Target: a density of 4.19 g/cm³ for Si3Ge5 (Pmm2), within 0.01 g/cm³. Variable: biaxial strain in the (100) plane. Method: r2SCAN in VASP 6.6.1. The available settings are limited to -1.5, -0.75, 0, +0.75 and +1.5 %.

Run 1 at 0 % yields 4.28 g/cm³. The result so far is too high, and stretching a crystal usually lowers its density. This points to +1.5 %, which gives 4.18 g/cm³. The target was 4.19 g/cm³. This result is within tolerance, and the search stops here. By interpolation, the value 4.19 g/cm³ is reached at about +1.350 %.